At which pressure does the linear thermal expansion coefficient at 300 K of SiO2 (rutile) reach 3.3 ×10⁻⁶/K, within 0.1 ×10⁻⁶/K? Calculations with PBEsol in VASP answer this. A run can be set up at 0, 4, 8 and 16 GPa, but not at any other setting.

At 4 GPa, the first value is 3.7 ×10⁻⁶/K.

The value lies above the target. Since the direction is not yet known, a second run follows at 0 GPa. It gives 4.1 ×10⁻⁶/K.

A straight line through the last two points crosses the target at about 8.0 GPa. Of the available settings, 8 GPa is nearest. It gives 3.3 ×10⁻⁶/K.

This is within the tolerance. The search is complete.